How to screen crystals that contain oxygen for a target transverse speed of sound

This search goes through 13 crystals that contain oxygen to find one with a transverse speed of sound of 5.663 km/s, within 0.100 km/s. The transverse speed of sound is calculated with MACE-MPA-0 in MACE, one candidate at a time. The mean atomic mass of each candidate is already known, as listed in the table below.

```
candidate     structure  mean atomic mass (u)
GdGa3O6            C2/m                    46
KBaHfNbO6         F-43m                    54
Li2GeSnN2O2          Pc                    33
Zn2CdCuO4            Pm                    46
SrPdO2           P4/mmm                    57
TaRuO4             Cmmm                    58
LiAlO2             R-3m                    16
MnP2O6            P-31m                    24
KHgAs3O6             R3                    51
CrCu2O4            Imma                    35
SnSiO4         P2_12_12                    35
Hf2TiNbO8           P-1                    52
CeCu2BiSe2O2       P4mm                    83
```

For crystals that contain oxygen, earlier results show a common pattern: when the mean atomic mass is higher, the transverse speed of sound is mostly lower. Let's use that to pick candidates. First on the list is Hf2TiNbO8, which gives a transverse speed of sound of 3.436 km/s. Because the result is too low, we choose LiAlO2, whose mean atomic mass of 16 u is lower. Its result is 5.667 km/s. That value is close enough to the target of 5.663 km/s, and this crystal is the one the search was after. It took two runs.